### Which pressure gives Rb2S (antifluorite) the minimum direct gap I want

Goal: a minimum direct gap of 2.85 eV for Rb2S (antifluorite), within 0.04 eV, by adjusting the pressure. Calculations: r2SCAN, Quantum ESPRESSO. All structures come from an earlier relaxation with PBE. I have 0, 1.5, 3 and 6 GPa to choose from when setting up runs, and nothing in between.

Starting at 0 GPa, I get 2.58 eV.
Since the starting setting was already an extreme one and the result was too low, I could only move in one direction. The next run, with 1.5 GPa, gives 2.84 eV.
The target of 2.85 eV is met within the tolerance, and the search stops.